We want to find the share of As replaced by Sb at which ZnAlAsSe (R3m) has a mean nearest-neighbour distance of 2.43 Å, give or take 0.01 Å. To find it, we run PBEsol in GPAW. The set of possible runs is limited to 0, 33.3, 66.7 and 100 %.

The first run, at 33.3 %, gives 2.45 Å.

The result is too high. To find out which direction helps, we make a second run at 66.7 %, which comes out at 2.47 Å.

Since the step went the wrong way, the next run goes to the other side, at 0 %, and gives 2.43 Å.

That is within the tolerance, so the search ends here, after three runs.

For reference, here is every run in the order it was made.

| share replaced (%) | mean nearest-neighbour distance (Å) |
|---|---|
| 33.3 | 2.45 |
| 66.7 | 2.47 |
| 0 | 2.43 |